# Selecting from crystals that contain boron by formation energy

Find which of 9 crystals that contain boron has a formation energy within 0.0100 eV/atom of -0.2110 eV/atom. Each candidate is calculated in turn, using PBE in SIESTA 5.4.2.

The candidates are listed below with their mean atomic mass, which is known beforehand.

\begin{tabular}{lr}
\hline
candidate & mean atomic mass (u) \\
\hline
MnFe2NiB2 (Fmm2) & 41.16 \\
In4BAs4P (I4mm) & 80.08 \\
TiCrB (P-62m) & 36.89 \\
ScB5N6 (P3m1) & 15.25 \\
Al3Ga2BP6 (P3m1) & 34.75 \\
Al2GaBAs4 (P-42m) & 54.27 \\
ReWB (Fmmm) & 126.95 \\
Fe2NiPtB2 (Fmm2) & 64.51 \\
In2B5P7 (R3m) & 35.75 \\
\hline
\end{tabular}

Among crystals that contain boron, a higher mean atomic mass has mostly gone with a higher formation energy in earlier results, and we use this to choose.

1. The first candidate is In4BAs4P. Its formation energy comes out at 0.1906 eV/atom.
2. Above target, so the next candidate has a lower mean atomic mass. This is MnFe2NiB2, at 41.16 u, giving -0.3345 eV/atom.
3. Linearly, the target corresponds to a mean atomic mass of about 50.31 u. Among the remaining crystals, Al2GaBAs4, with 54.27 u, is nearest. It gives -0.2289 eV/atom.
4. A linear estimate from the last two results gives a mean atomic mass of roughly 56.49 u. The closest remaining candidate is Fe2NiPtB2, at 64.51 u, which gives -0.2072 eV/atom.

The result agrees with the target of -0.2110 eV/atom within the tolerance, so this is the crystal sought.